MgB2 (P6/mmm): mean nearest-neighbour distance against biaxial strain in the (11-20) plane

This section determines, by r2SCAN calculations in the unnamed code, the biaxial strain in the (11-20) plane that brings the mean nearest-neighbour distance of MgB2 (P6/mmm) to 1.9937 Å within 0.0030 Å. The set of permitted settings is restricted to -2.4, -1.6, -0.8 and 0 %.

A first calculation at −1.6 % returns 1.9847 Å.

It is known that stretching a crystal usually moves its atoms apart. With the present value too low, the next run uses −0.8 % and gives 1.9989 Å. The target 1.9937 Å is bracketed by the results for the adjacent settings −1.6 % and −0.8 %, and neither result is within the tolerance. Of the two, −0.8 % comes closer, at 1.9989 Å. Interpolating linearly, the target would be reached near −1.09 %.